### Selection of crystals of two elements by minimum direct gap

The search looked for a minimum direct gap of 2.2 eV, within 0.2 eV, among 9 crystals of two elements. Each candidate was calculated in turn in Quantum ESPRESSO at the r2SCAN level. The calculations used structures previously relaxed with PBE.

Each candidate's mean atomic mass had been known before the search and is given here.

```
candidate,structure,mean atomic mass (u)
Y2Cl3,C2/m,56.83
La2O3,P6/mmm,65.16
CO2,P6_222,14.67
TiO2,Fd-3m,26.62
ScN,NiAs type,29.48
ScN,WC type,29.48
AlN,P6_3/mmc,20.49
SiO2,P3_121,20.03
CsAu,CsCl type,164.94
```

Earlier results for crystals of two elements showed that those with a higher mean atomic mass mostly had a smaller minimum direct gap, and this guided the choice of candidates.

For the first candidate, CO2, the result was 6.8 eV.

A candidate with a higher mean atomic mass was needed because the result was too high. La2O3, with 65.16 u, gave 2.3 eV.

With this result the crystal sought was found, and no further candidates were calculated.